# Finding the biaxial strain in the (100) plane that sets the density of Zn5CdO6 (Cm)

This search looks for the biaxial strain in the (100) plane at which Zn5CdO6 (Cm) has a density of 5.70 g/cm³, within 0.01 g/cm³. Each run uses PBE in GPAW 26.7.0. Runs are available only at 0, +0.8, +1.6 and +2.4 %.

The search starts at +0.8 %. The result is 5.66 g/cm³. So far the result is too low. Because stretching a crystal usually lowers its density, the search moved to 0 %. That run gave 5.70 g/cm³. The target of 5.70 g/cm³ is reached within the tolerance. The search ends here after two runs.